### Finding the share of Pt replaced by Pd that gives Pt (fcc) a set lattice parameter a

At which share of Pt replaced by Pd does the lattice parameter a of Pt (fcc) come to 3.9006 Å, within 0.0020 Å? We find out with PET-OMAD-S in UPET. The runs exist for 0, 25, 50, 75 and 100 %, and for no other settings.

At 100 % the calculation gives 3.8740 Å. With the first run placed at the extreme end of the range and its result too low, the search could only move in one direction. 75 % was therefore tried next, giving 3.8807 Å. The last two runs give a linear estimate of about 1 %. We choose 0 %, the closest setting, and find 3.9146 Å. The linear estimate from the last two runs is about 31 %. The nearest setting we can use is 25 %. The result is 3.9004 Å. This meets the target of 3.9006 Å. The search ends.